Searching crystals of space group Ibam for a chosen minimum direct gap

This example searches 11 crystals of space group Ibam for a minimum direct gap of 8.4 eV, within 0.2 eV. Using GPAW 26.7.0 with PBE+D3(BJ), we calculate the candidates one by one.

Each candidate's mean nearest-neighbour distance has been calculated before, and the values are summarised below.

| candidate | mean nearest-neighbour distance (Å) |
|---|---|
| GeSe2 | 2.394 |
| ZnCl2 | 2.299 |
| BeBr2 | 2.194 |
| BeCl2 | 2.032 |
| SiS2 | 2.145 |
| SiSe2 | 2.298 |
| BeF2 | 1.590 |
| SnSe2 | 2.573 |
| CdCl2 | 2.516 |
| BeI2 | 2.418 |
| MgCl2 | 2.371 |

Since earlier results for crystals of space group Ibam show that a larger mean nearest-neighbour distance mostly goes with a smaller minimum direct gap, we can use the mean nearest-neighbour distance to guide the choice.

For the first candidate, ZnCl2, the minimum direct gap is 4.1 eV. That is too low, so the next candidate should have a smaller mean nearest-neighbour distance: BeF2, at 1.590 Å. It gives 8.4 eV. That is close enough to 8.4 eV, and the search ends with this crystal.